The search covers 12 films with (100) faces. The target is a work function of 4.011 eV with a tolerance of 0.060 eV, and each candidate is calculated singly with PBEsol in GPAW.

For each candidate, earlier calculations provide the mean nearest-neighbour distance. They are summarised below.

| candidate | crystal structure | film | mean nearest-neighbour distance (Å) |
|---|---|---|---|
| SrAl4(100) | I4/mmm | 4.4 Å | 2.81 |
| SrPd2Ge2(100) | I4/mmm | 6.6 Å | 2.61 |
| MgPb(100) | Pmma | 8.0 Å | 3.17 |
| Mn3AsP2(100) | – | 8 Å, As at the surface | 2.30 |
| FeB2(100) | Pnma | 9.6 Å | 1.80 |
| W2MoSi6(100) | C2/m | 7.8 Å | 2.54 |
| RuO2(100) | rutile | 4.5 Å | 1.88 |
| Mn2Ga5(100) | P4/mbm | 8.7 Å | 2.55 |
| TaSiAs(100) | P4/nmm | 7.0 Å | 2.56 |
| NbPSe(100) | Immm | 5.1 Å | 2.43 |
| NbWSi4(100) | C2/m | 16.0 Å | 2.58 |
| VPt3(100) | I4/mmm | 5.8 Å | 2.67 |

Among films with (100) faces, a larger mean nearest-neighbour distance mostly goes with a smaller value of the work function, according to earlier results. The search uses this relation. The calculation begins with SrPd2Ge2(100) and yields 3.692 eV. The target lies above this value. The next crystal should have a smaller mean nearest-neighbour distance, and NbPSe(100), at 2.43 Å, is chosen. Its result is 4.551 eV. A straight line through the last two results puts the target at a mean nearest-neighbour distance of about 2.54 Å. Of the remaining candidates, W2MoSi6(100) comes nearest, with 2.54 Å. It gives 4.531 eV. The value exceeds the target, so the search moves to a larger mean nearest-neighbour distance. The next candidate, NbWSi4(100), has 2.58 Å. It yields 4.300 eV. The search ends without a match. The results so far and the rule that guided the search put the mean nearest-neighbour distance of the wanted crystal between 2.58 Å and 2.61 Å. None of the untried candidates falls in that range. The closest result was that of NbWSi4(100), at 4.300 eV.